### Finding the pressure that gives HgCdTe2 (P3m1) a chosen band gap

We seek the pressure at which HgCdTe2 (P3m1) has a band gap of 0.492 eV, to within 0.010 eV. The answer comes from HSE06 calculations run in PySCF. Before these calculations, all structures had been relaxed with LDA. Calculations are available only at 0, 1, 2 and 4 GPa.

Starting at 0 GPa, the calculation returns 0.466 eV.

The first run used an extreme setting, and its value was too low. Only settings on one side therefore remain. The next run uses 1 GPa. It gives 0.524 eV. No available setting meets the target of 0.492 eV. The results for 0 GPa and 1 GPa lie on either side of it. 0 GPa comes closest, at 0.466 eV. Linear interpolation places the target near 0.4 GPa.